**Screening crystals of space group Fmm2 that contain nitrogen for a target band gap**

The target is a band gap of 2.534 eV, within 0.090 eV, among 8 crystals of space group Fmm2 that contain nitrogen. The band gap is obtained for one candidate at a time from r2SCAN+rVV10 calculations in the unnamed code. The following table lists the volume per atom of the candidates, taken from earlier calculations.

| candidate | volume per atom (Å³) |
|---|---|
| Zr2TiSnN4Cl4 | 18.88 |
| AlB2N3 | 10.03 |
| BN | 8.92 |
| ScB2N3 | 9.87 |
| InB2N3 | 10.82 |
| GaB2N3 | 10.23 |
| AlP2N3 | 10.88 |
| AlGa2N3 | 12.40 |

Within crystals of space group Fmm2 that contain nitrogen, earlier results show a smaller band gap mostly accompanying a larger volume per atom, which guides the selection.

The search begins with GaB2N3, which gives 3.322 eV. As the value exceeds the target, the next candidate is chosen with a larger volume per atom. This is AlGa2N3 (12.40 Å³), which yields 1.567 eV. A straight line through the last two results puts the target at a volume per atom of about 11.20 Å³. Of the remaining candidates, AlP2N3 comes nearest (10.88 Å³), and it gives 0.000 eV. For AlP2N3, the result deviates further from the target, which the rule of thumb does not predict. Factors other than the volume per atom evidently contribute, and the search continues. As the value falls short of the target, the next candidate is chosen with a smaller volume per atom. This is InB2N3 (10.82 Å³), which yields 2.491 eV. For InB2N3, the value of 2.491 eV falls within the tolerance, which concludes the search after four runs.